# Which of the crystals of 5 elements has the wanted maximum zone-centre phonon frequency without LO shift?

In this part we want to find which of 8 crystals of 5 elements has a maximum zone-centre phonon frequency without LO shift of 849.0 cm⁻¹, within 10.0 cm⁻¹. The maximum zone-centre phonon frequency without LO shift is calculated for one candidate at a time with PET-MAD-S 1.6 in UPET. From earlier calculations we already know the bulk modulus for every candidate. These values are shown here:

\begin{tabular}{lrr}
\hline
candidate & structure & bulk modulus (GPa) \\
\hline
Ga2SnPbAs2P2 & Cm & 61 \\
ZnCu2PbSe2S2 & Fmm2 & 63 \\
Al2Ga3InP3N3 & P31m & 116 \\
AlIn4BAs5P & Cm & 65 \\
ZrHfSiGeO8 & P-1 & 243 \\
Zn2Ge2SbAsP2 & P1 & 66 \\
Zn2Si2SbAsP2 & P1 & 71 \\
Zn2Cd2TeSe2S & P3m1 & 52 \\
\hline
\end{tabular}

Earlier results for crystals of 5 elements show that those with a higher bulk modulus mostly have a higher maximum zone-centre phonon frequency without LO shift. We used this to guide which candidate to try.

For Zn2Cd2TeSe2S, our first candidate, we get a maximum zone-centre phonon frequency without LO shift of 305.8 cm⁻¹. Since this is too low, the next candidate should have a higher bulk modulus. We chose ZrHfSiGeO8 (243 GPa) and got 846.8 cm⁻¹. That is close enough, so this is the one.